Crystals that contain scandium: a search by volume per atom

I look among 10 crystals that contain scandium for one with a volume per atom of 19.1 Å³, within 0.4 Å³. Each candidate is calculated separately with r2SCAN in VASP. The following table gives the known mean atomic mass of every candidate.

```
candidate	structure	mean atomic mass (u)
LaScB2S6	R-3	40
LiSc2Ga2	P4/mbm	47
Sc2InP3	P-6m2	50
Sc3GaN4	C2/c	33
YSc2InN4	C2/m	44
ScB2	P6/mmm	22
ScInN2	Pmn2_1	47
ScGa2InO6	R3	40
Sc2AlInN4	Cm	36
YSc2AlN4	Cmmm	33
```

I choose the candidates using a trend from earlier results: among crystals that contain scandium, the volume per atom is mostly larger where the mean atomic mass is higher.

I start with YSc2InN4. The calculation gives 12.6 Å³. Since the value is too low, I move to LiSc2Ga2, whose mean atomic mass is higher at 47 u. The result is 19.2 Å³. It matches the target of 19.1 Å³ within the tolerance, so this is the crystal I was looking for.